## Which of the films with (11-20) faces that contain selenium has the wanted electron affinity

Among 12 films with (11-20) faces that contain selenium, we look for an electron affinity of 3.4 eV, within 0.1 eV. Calculations with PBEsol in VASP 6.6.1 test the candidates one after another. Earlier calculations give the band gap of each candidate. The table lists them.

| candidate | crystal structure | film | band gap (eV) |
|---|---|---|---|
| AlInSe3(11-20) | R3c | 6.6 Å | 0.738 |
| MgZnSe2(11-20) | P3m1 | 4.1 Å | 2.913 |
| Mg3ZnSe4(11-20) | R-3m | 3.8 Å | 2.828 |
| NaBiSeS(11-20) | R3m | 8.2 Å | 1.643 |
| Sn2TeSe(11-20) | R-3m | 8.7 Å | 0.511 |
| ZnHgSe2(11-20) | R3m | 8.3 Å | 1.069 |
| Sn2Pb3Se4S(11-20) | R3m | 4.2 Å | 1.282 |
| CdPbSeS(11-20) | R3m | 6.0 Å | 1.402 |
| Cd5Te2SeS2(11-20) | R3m | 8.7 Å | 1.371 |
| Zn5Te2Se2S(11-20) | R3m | 6.1 Å | 1.755 |
| Zn2SeS(11-20) | R3m | 7.8 Å | 2.179 |
| Hg5Se4S(11-20) | R3m | 6.5 Å | 0.704 |

Earlier results for films with (11-20) faces that contain selenium show a trend. Those with a larger band gap mostly have a smaller electron affinity. This guides the choice.

First up: Mg3ZnSe4(11-20), with an electron affinity of 3.6 eV.

That is too high. So a crystal with a larger band gap comes next: MgZnSe2(11-20), whose band gap is 2.913 eV. It gives 3.3 eV.

That is close enough to 3.4 eV. The search ends after two runs.